The task is to find, among 10 crystals of space group R-3c, a crystal whose bulk modulus is 49.28 GPa, with a tolerance of 6.00 GPa. Each candidate is calculated in turn using PBEsol in VASP.

Previous calculations provide the formation energy of each candidate, and the table below gathers them together.

```
candidate  formation energy (eV/atom)
GaBO3                         −2.2287
AlBO3                         −2.8255
LiWO3                         −2.1997
ZnSe3C                         0.2726
TaAgO3                        −2.0491
InBO3                         −2.1338
LuInO3                        −2.4724
SeO3                          −0.3213
LuBS3                         −1.1439
LiAsO3                        −1.3872
```

The choice is guided by earlier results for crystals of space group R-3c, in which those with a higher formation energy mostly have a lower bulk modulus.

1. The search begins with LuInO3, for which the calculation gives 136.62 GPa.
2. The result is above the target. We therefore move to a higher formation energy and take LuBS3 (−1.1439 eV/atom), which gives 73.32 GPa.
3. From the last two results, a straight line suggests a formation energy of about −0.6394 eV/atom. The remaining candidate closest to this is SeO3 (−0.3213 eV/atom), giving 123.94 GPa.
4. The result for SeO3 runs against the expected tendency and moves away from the target. Other things besides formation energy must play a part, so the search continues. Since the value exceeds the target, the next candidate should have a higher formation energy. This is ZnSe3C, at 0.2726 eV/atom, which yields 54.08 GPa.

This crystal is therefore the one we were looking for, and no further candidates need checking.